Among 15 films that contain phosphorus, a crystal is sought with an electron affinity of 4.25 eV, within a tolerance of 0.06 eV. The electron affinity of each candidate is calculated in turn with HSE06, using VASP. The crystal structures had been relaxed beforehand with r2SCAN.

The candidates, together with their band gaps from earlier calculations, are listed below.

```json
[
  {"candidate": "GaInP2(11-20)", "crystal structure": "P3m1", "film": "6.0 Å", "band gap (eV)": 1.794},
  {"candidate": "CuPN2(110)", "crystal structure": "I-42d", "film": "9.3 Å", "band gap (eV)": 2.996},
  {"candidate": "ZnIn4P4S(11-20)", "crystal structure": "R3m", "film": "8.2 Å", "band gap (eV)": 2.006},
  {"candidate": "Sr2Au2AsP(11-20)", "crystal structure": "P-6m2", "film": "4.4 Å", "band gap (eV)": 1.316},
  {"candidate": "Al7As5P2(110)", "crystal structure": "–", "film": "14 Å, P at the surface", "band gap (eV)": 1.510},
  {"candidate": "AlInP2(100)", "crystal structure": "Pmn2_1", "film": "4.0 Å", "band gap (eV)": 2.862},
  {"candidate": "AlGa3InP5(11-20)", "crystal structure": "R3m", "film": "5.9 Å", "band gap (eV)": 1.192},
  {"candidate": "AlTlAsP(11-20)", "crystal structure": "P3m1", "film": "8.2 Å", "band gap (eV)": 1.556},
  {"candidate": "B3AsP2(11-20)", "crystal structure": "P3m1", "film": "6.5 Å", "band gap (eV)": 1.370},
  {"candidate": "Al5As3P2(100)", "crystal structure": "I-4m2", "film": "7.9 Å", "band gap (eV)": 1.926},
  {"candidate": "Al2In3As3P2(11-20)", "crystal structure": "R3m", "film": "4.1 Å", "band gap (eV)": 2.531},
  {"candidate": "In3P2N(11-20)", "crystal structure": "P3m1", "film": "7.9 Å", "band gap (eV)": 1.456},
  {"candidate": "AlIn2SbP2(010)", "crystal structure": "Imm2", "film": "8.6 Å", "band gap (eV)": 1.249},
  {"candidate": "Al4SbAsP2(11-20)", "crystal structure": "R3m", "film": "6.1 Å", "band gap (eV)": 0.735},
  {"candidate": "In3SbAsP(010)", "crystal structure": "Imm2", "film": "4.4 Å", "band gap (eV)": 1.703}
]
```

For films that contain phosphorus, earlier results suggest that a larger band gap usually accompanies a smaller electron affinity, and the candidates are chosen with this in mind.

For B3AsP2(11-20), the first candidate, the calculation yields 4.76 eV.

The result lies above the target. A candidate with a larger band gap is therefore selected, namely Al5As3P2(100), at 1.926 eV, and its calculation yields 4.03 eV.

On a linear estimate, the target should be met at a band gap near 1.758 eV. GaInP2(11-20), with a band gap of 1.794 eV, is the nearest of the remaining crystals and gives 4.15 eV.

This result is too low, so a crystal with a smaller band gap is taken next: AlTlAsP(11-20), with a band gap of 1.556 eV. It gives 3.92 eV.

For AlTlAsP(11-20), the value departs from the target rather than approaching it. This shows that the band gap is not all that matters, and further candidates are considered. To raise the result, the search moves to a smaller band gap, selecting In3P2N(11-20) (1.456 eV). The value obtained is 4.26 eV.

This crystal thus satisfies the criterion, and the search ends here.